The aim is to find the strain along [110] under uniaxial stress at which the transverse strain of GaIn7Sb8 (P-4m2) equals -0.542 % to within 0.060 %. I use PBEsol calculations carried out with VASP. The settings available to me were -1.6, -0.8, +0.8 and +1.6 %, and I have no results in between.

I start at -0.8 % and obtain 0.302 %.

At this point my result was too high. It is known that a crystal that is stretched in one direction usually shrinks across it, so the next setting I chose was +1.6 %, and it yielded -0.563 %.

This is close enough to -0.542 % to meet the tolerance, and I stopped there.

By interpolation between the runs, a value of exactly -0.542 % corresponds to roughly +1.542 %.